# Screening films that contain antimony for a target electron affinity

The aim is to identify which of 16 films that contain antimony has an electron affinity of 4.49 eV, within 0.04 eV. The electron affinity is calculated for one candidate at a time, using PBEsol in GPAW. For all candidates, the band gap has already been calculated. The values are collected below.

```
candidate	crystal structure	film	band gap (eV)
Al4BSb5(100)	Imm2	4.2 Å	1.24
In3SbAs2(100)	I-4m2	8.9 Å	0.67
Zn2Si2Sb2AsP(11-20)	–	8 Å, P at the surface	0.37
In3SbP2(100)	I-4m2	10.8 Å	0.55
Be3Si3SbP5(11-20)	–	11 Å, Sb at the surface	0.20
Na3Sb(0001)	P6_3/mmc	4.7 Å	0.62
In5Sb2As3(110)	–	11 Å, Sb at the surface	0.40
AlGaSbAs(11-20)	P3m1	8.3 Å	1.01
AlGa2Sb3(010)	Imm2	19.5 Å	0.49
Bi2Sb2Te3Se3(010)	C2/m	8.4 Å	0.64
Tl2BiSbSe4(010)	C2/m	8.4 Å	1.03
AlGa3Sb4(11-20)	P3m1	6.5 Å	0.45
GaIn2SbAs2(100)	Imm2	8.6 Å	0.95
In3Sb2As(11-20)	P3m1	6.8 Å	0.22
Si4SbN3O2(110)	–	9 Å, Sb at the surface	0.67
Al3Ga2Sb5(11-20)	R3m	4.3 Å	1.26
```

Previous calculations on films that contain antimony show a tendency for the electron affinity to be smaller when the band gap is larger. This tendency informs the choice of the next candidate. The first candidate is AlGa2Sb3(010), whose electron affinity comes out as 4.14 eV. The value lies below the target. The search therefore moves to In3Sb2As(11-20), whose band gap of 0.22 eV is smaller, and obtains 4.51 eV. The value agrees with the target of 4.49 eV within the tolerance, so this crystal is the one being looked for.